Finding a crystal with a chosen maximum zone-centre phonon frequency without LO shift among crystals that contain germanium

The task is to find, among 13 crystals that contain germanium, a crystal with a maximum zone-centre phonon frequency without LO shift of 331.8 cm⁻¹, to within 30.0 cm⁻¹. Each candidate is calculated separately with SevenNet-l3i5 in SevenNet 0.13.0. We start from values found in earlier calculations. The following table gives the mean nearest-neighbour distance for each candidate.

\begin{tabular}{lrr}
\hline
candidate & structure & mean nearest-neighbour distance (Å) \\
\hline
MnReGe2 & P2\_1 & 2.468 \\
SiGeO4 & C2 & 1.656 \\
ZnGeN2 & P3m1 & 1.895 \\
NiIrGe & P4/nmm & 2.380 \\
PdPtSiGe & Pmn2\_1 & 2.482 \\
HfGe2SnO8 & Cmm2 & 1.950 \\
HfSiGeSnO8 & Imm2 & 1.880 \\
SiGeSn2O8 & P3 & 1.731 \\
Ga2SiGeO7 & Cm & 1.728 \\
CaTi2GeO6 & Fm-3m & 2.104 \\
GeSnPb2 & P3m1 & 2.808 \\
Ni2PdPtGe4 & Pm & 2.427 \\
Co2Ir2Si3Ge & Pm & 2.356 \\
\hline
\end{tabular}

We can make use of earlier results for crystals that contain germanium. In those, the mean nearest-neighbour distance and the maximum zone-centre phonon frequency without LO shift mostly move in opposite directions, so a larger mean nearest-neighbour distance points to a lower maximum zone-centre phonon frequency without LO shift. We start the search with SiGeO4 and obtain 1123.9 cm⁻¹. We are above the target, so the next crystal should have a larger mean nearest-neighbour distance. PdPtSiGe fits, with 2.482 Å, and gives 358.8 cm⁻¹. This is within the tolerance of the target, so this crystal is the one we were looking for.